Which biaxial strain in the (001) plane gives LaFePdGe2 (F222) a mean nearest-neighbour distance of 2.647 Å within 0.001 Å? Calculations with PET-OMat-S in UPET answer this. Runs are restricted to -2.4, -1.6, -0.8 and 0 %, with no intermediate settings possible.

We start at −2.4 % and obtain 2.628 Å.

The search moves to −0.8 %, because the value is too low and stretching a crystal usually moves its atoms apart. The result there is 2.647 Å. The tolerance is met, and the search concludes.